Using GFN1-xTB in tblite, the volume per atom of AlInP2 (P-4m2) is calculated at several values of the biaxial strain in the (001) plane until it comes to 23.604 Å³, within 0.020 Å³. Only the following settings can be run: -0.8, 0, +0.8 and +1.6 %.

Run 1 is at 0 %. It gives 23.752 Å³. Current value: too high. Because stretching a crystal usually gives it more volume, the search moves toward −0.8 %. Result: 23.603 Å³. Since this lies within the tolerance, the setting is accepted and the search ends.